Finding the share of Hf replaced by Zr at which BaSrHf2O6 (Cmcm) reaches a set lattice parameter b

This search varies the share of Hf replaced by Zr for BaSrHf2O6 (Cmcm). The target lattice parameter b is 8.325 Å, within 0.004 Å. Each run is a calculation with r2SCAN in VASP 6.6.1. Calculations can be done at 0, 25, 50, 75 and 100 % and at no other setting.

Run 1 is at 100 %. It gives 8.366 Å.

The value from the first run is too high. That run used an extreme setting, so only one direction is left. We take 50 % next. The result is 8.327 Å. The result is close enough to the target. No further run is needed.